### Locating the pressure at which NiCuRu (Imm2) attains a prescribed lattice parameter b

The question here is at which pressure the lattice parameter b of NiCuRu (Imm2) reaches 3.5793 Å, within 0.0030 Å, and calculations with SCAN in VASP are used to answer it. The search is confined to the settings 0, 2.5, 5, 7.5 and 10 GPa, since these are the only ones at which a run can be made.

The first run, at 0 GPa, gives 3.6263 Å.

It is known that pressure usually shortens the lattice parameters. With the current value too high, this fixes the side on which the search must continue, and the run with 2.5 GPa returned 3.6092 Å.

A linear estimate from the last two results places the target at about 6.9 GPa, so the next run is made at 7.5 GPa, the closest setting available, and gives 3.5872 Å.

The last two runs, joined by a straight line, suggest that the target is reached at about 9.3 GPa. We therefore take 10 GPa, the nearest setting, and obtain 3.5732 Å.

Although the results for 7.5 GPa and 10 GPa, which are neighbours among the available settings, bracket 3.5793 Å, neither falls within the tolerance, and the search closes without success. The closer result belongs to 10 GPa, at 3.5732 Å, and a linear interpolation places the target at roughly 8.9 GPa.

For reference, the table below lists every run discussed so far, arranged in the sequence in which each was made.

```
pressure (GPa)   b (Å)
0               3.6263
2.5             3.6092
7.5             3.5872
10              3.5732
```